**Which biaxial strain in the (11-20) plane gives AlInCdO4 (R3m) the density I want**

At which biaxial strain in the (11-20) plane does the density of AlInCdO4 (R3m) reach 6.08 g/cm³, within 0.01 g/cm³? I answered this with MACE-MPA-0+D3(BJ) calculations in MACE 0.3.16. The only settings available for runs are -1.6, -0.8, 0, +0.8 and +1.6 %.

Starting at +1.6 %, I get 5.98 g/cm³. The result so far is too low. Since stretching a crystal usually lowers its density, I moved to +0.8 %, which gives 6.03 g/cm³.

The linear estimate from the last two points is about 0.00 %. I ran the closest available setting, 0 %, and got 6.07 g/cm³. The target of 6.08 g/cm³ is met within the tolerance, and the search stops.